One candidate at a time, the surface energy of 12 films with (111) faces is calculated with PET-OMat-S in UPET 0.3.1 until one comes to 2.188 J/m² within 0.080 J/m². Earlier calculations give the following mean nearest-neighbour distance for each candidate.

\begin{tabular}{lrrr}
\hline
candidate & crystal structure & film & mean nearest-neighbour distance (Å) \\
\hline
Li2Se(111) & antifluorite & 6.9 Å & 2.56 \\
In2Au(111) & antifluorite & 3.8 Å & 2.84 \\
Ir2P(111) & antifluorite & 9.7 Å & 2.40 \\
Rb2S(111) & antifluorite & 9.0 Å & 3.40 \\
YB6(111) & Pm-3m & 7.1 Å & 1.79 \\
TiCo3(111) & Cu3Au type & 4.1 Å & 2.43 \\
GaFe3(111) & Cu3Au type & 6.2 Å & 2.53 \\
CoSi2(111) & fluorite & 15.5 Å & 2.31 \\
CdPt3(111) & Cu3Au type & 4.6 Å & 2.76 \\
LiPd3(111) & Cu3Au type & 9.0 Å & 2.71 \\
MgAg3(111) & Cu3Au type & 4.7 Å & 2.91 \\
Cr(111) & bcc & 5.7 Å & 2.38 \\
\hline
\end{tabular}

The choice is guided by earlier results for films with (111) faces: where the mean nearest-neighbour distance is larger, the surface energy is mostly lower.

The first candidate is CdPt3(111), with a surface energy of 1.174 J/m².

The result falls short, so a smaller mean nearest-neighbour distance is tried: Cr(111), at 2.38 Å, gives 3.573 J/m².

A linear estimate from the last two results places the target near a mean nearest-neighbour distance of 2.60 Å. The closest remaining candidate is Li2Se(111), at 2.56 Å, which gives 0.278 J/m².

The straight line through the two latest results meets the target at a mean nearest-neighbour distance near 2.46 Å. The next candidate, TiCo3(111) (2.43 Å), returns 2.183 J/m².

That matches the target of 2.188 J/m² within the tolerance, so this is the crystal looked for, found after four runs.